The task for HfTaMoC3 (P-3m1) is to find the pressure that brings its density to 12.42 g/cm³, within 0.03 g/cm³, using MACE-MPA-0 calculations in MACE. Available settings for the runs: 0, 5, 10, 15 and 20 GPa, and no others.

Run 1, at 0 GPa, comes out at 11.91 g/cm³. Result too low at this point. It is known that pressure raises the density. Following that, 5 GPa was tried and gave 12.09 g/cm³. Drawing a straight line through the two latest results puts the target at about 14.2 GPa, so 15 GPa is used as the nearest available setting. Result: 12.42 g/cm³. Close enough to 12.42 g/cm³. Done after three runs.